Goal: the strain along [110] under uniaxial stress at which the volume per atom of SnS2 (Fd-3m) reaches 23.32 Å³, within 0.02 Å³. Calculations use revTPSS in VASP 6.6.1. Calculations can be done for -1, 0, +1 and +2 % and for no other settings.

At 0 %, the first calculation gives 23.47 Å³.

The value so far is too high. It is known that stretching a crystal usually gives it more volume. So the next setting is -1 %. It gives 23.33 Å³.

This is close enough. The search is complete after two runs.